Task: find the biaxial strain in the (001) plane at which CdS (rock salt) has a maximum zone-centre phonon frequency without LO shift of 193 cm⁻¹, give or take 4 cm⁻¹. Each run uses PBEsol in VASP 6.6.1. The available settings are 0, +1.5, +3 and +4.5 %. No others can be run.

Run one, at 0 %, returns 143 cm⁻¹. Starting at an extreme setting gave a value that was too low. Only one direction is now open. The next run uses +1.5 % and returns 169 cm⁻¹. Fit a straight line to the last two points. It meets the target at about +2.9 %. So the next run is at +3 %, the nearest setting, and gives 192 cm⁻¹. That lies within the tolerance. The search is complete after three runs.